Exercise: which of 12 sheets that contain sulfur has an electron affinity of 5.276 eV, within 0.060 eV? The electron affinity is calculated with r2SCAN+rVV10 in VASP, one candidate at a time. Before these calculations, the structures had been relaxed with PBE+D3(BJ). Earlier calculations give the band gap of each candidate. They are listed below.

\begin{tabular}{lrr}
\hline
candidate & form & band gap (eV) \\
\hline
PtS2 & 3 layers & 0.69 \\
Hf3TeS5 & single layer & 0.17 \\
As2S3 & 2 layers & 1.98 \\
WMoS4 & single layer & 1.92 \\
MoSeS & single layer & 1.78 \\
ZrSnS4 & 4 layers & 0.31 \\
MnS2 & single layer & 0.79 \\
SnS2 & parallel, S over Sn & 1.64 \\
Hf2SeS3 & single layer & 1.16 \\
Sb2S2IBr & 2 layers & 1.93 \\
HfS2 & 4 layers & 1.37 \\
MoS2 & parallel, S over S & 1.67 \\
\hline
\end{tabular}

What do earlier results tell us? For sheets that contain sulfur, the electron affinity is mostly smaller when the band gap is larger. We pick candidates with this in mind. We start with Hf2SeS3. The result is 5.115 eV. We are too low. A crystal with a smaller band gap should help. MnS2 has 0.79 eV and gives 5.305 eV. So this is the crystal we wanted. The search took two runs.